At which strain along [0001] under uniaxial stress does the minimum direct gap of Mg2ZnO3 (P-3m1) come to 3.178 eV, within 0.005 eV? We answer this with PBEsol calculations in the unnamed plane-wave code. Calculations are available only at -1.5, -1, -0.5 and 0 %.

We begin at 0 %, which gives 3.142 eV. Because the first run, at the end of the range, produced a value below the target, the search continued on the only side left. The run at -1 % gave 3.206 eV. A straight line through the two most recent points meets the target near -0.56 %. The run at -0.5 %, the nearest possible setting, yields 3.175 eV. This result lies within the tolerance, which ends the search after three runs.